We want the mean nearest-neighbour distance of FeCoSn2 (P6/mmm) to come to 2.6181 Å, within 0.0020 Å, and ask which share of Co replaced by Ni achieves this. The answer comes from PBE calculations in VASP. We can carry out runs at 0, 33.3, 66.7 and 100 % and at no other settings.

The first run, at 66.7 %, gives 2.6303 Å.

This is too high, and a single run does not tell us which way to go. A second run at 0 % gives 2.6191 Å. That is close enough to the target of 2.6181 Å, so we stop.